**Strain along [100] under uniaxial stress as a control on the minimum direct gap of Mg2Zn3O5 (Imm2)**

We search for the strain along [100] under uniaxial stress that brings the minimum direct gap of Mg2Zn3O5 (Imm2) to 1.32 eV, with a tolerance of 0.01 eV. Each run uses PBEsol in GPAW 26.7.0. The choice of settings is limited to -2, -1, 0, +1 and +2 %.

At -1 %, the first calculation yields 1.34 eV. This is too high, and one run does not show which way to go. A second run at +1 % gives 1.38 eV. The last two runs define a line that meets the target near -2.0 %. Running at -2 %, the nearest setting, gives 1.32 eV. The target is reached at -2 %, with 1.32 eV. This took three runs.